Selecting among crystals that contain aluminium by effective hole mass

The aim is to find, among 9 crystals that contain aluminium, one whose effective hole mass equals 0.159 mₑ within 0.030 mₑ. Candidates are calculated one at a time with PBE+D3(BJ), using VASP 6.6.1. The crystal structures had been relaxed with PBE before these calculations.

For each candidate, the band gap from earlier calculations is given below.

| candidate | band gap (eV) |
|---|---|
| AlInBAs2P (C222_1) | 0.50 |
| AlBiO3 (R-3c) | 2.49 |
| AlGaO3 (R-3c) | 2.84 |
| Al5Sb2As2P (Cm) | 0.99 |
| Al2InP3 (P3m1) | 1.35 |
| Al4AsP3 (R3m) | 1.34 |
| Al3In2As5 (C2) | 0.81 |
| Al3InB2As4P2 (C2) | 0.74 |
| LaAlO3 (R-3c) | 4.03 |

Earlier results for crystals that contain aluminium link a larger band gap to a larger effective hole mass in most cases, and the candidates are chosen accordingly.

The first candidate is Al5Sb2As2P, with a calculated effective hole mass of 0.337 mₑ. Since the result exceeds the target, the next candidate has a smaller band gap. This is AlInBAs2P (0.50 eV), which gives 0.179 mₑ. This matches the target of 0.159 mₑ, so the search ends with this crystal.